## Screening crystals of space group R-3m by mean nearest-neighbour distance

Which of 13 crystals of space group R-3m has a mean nearest-neighbour distance of 2.0549 Å, within 0.0400 Å? We calculate the mean nearest-neighbour distance for one candidate at a time, with MACE-MPA-0 in MACE. We already know the mean atomic mass for each candidate:

| candidate | mean atomic mass (u) |
|---|---|
| TiCrC2 | 30.97 |
| Ti3C2 | 33.52 |
| HfTi3O8 | 37.51 |
| ZrTiC2 | 40.78 |
| Zr2V3N5 | 40.53 |
| SrSn2As2 | 94.98 |
| MgO | 20.15 |
| SiSn | 73.40 |
| KBiTe2 | 125.82 |
| Fe3Ni | 56.56 |
| Ag2ICl | 94.52 |
| Ta2Al3Co | 83.63 |
| Mg2BiBr | 84.37 |

The choice follows a trend from earlier results for crystals of space group R-3m: a higher mean atomic mass mostly comes with a larger mean nearest-neighbour distance.

The search begins with KBiTe2, at a mean nearest-neighbour distance of 3.2773 Å.

Above the target. Next comes Ti3C2, with a lower mean atomic mass of 33.52 u. It gives 2.1034 Å.

The linear estimate gives a mean atomic mass of about 29.71 u. Of the crystals left, TiCrC2 lies nearest, at 30.97 u. We get 2.0559 Å.

That matches the target of 2.0549 Å, and we stop here after three runs.